## Finding the share of P replaced by As that gives InP (zinc blende) the wanted band gap

This entry searches for the share of P replaced by As at which the band gap of InP (zinc blende) is 0.94 eV, allowing 0.06 eV. PBE0 calculations in VASP supply the values. Structural relaxation was done beforehand with PBE. The calculations can be set up at 0, 25, 50, 75 and 100 %, and at no other settings.

I start at 50 %, which gives 1.24 eV. The value is too high, but one point does not show the direction. I try 25 % next, which gives 1.55 eV. From the last two runs, a linear estimate gives 74 %. The closest setting available is 75 %, and it gives 0.98 eV. With this result inside the tolerance, the search is complete after three runs.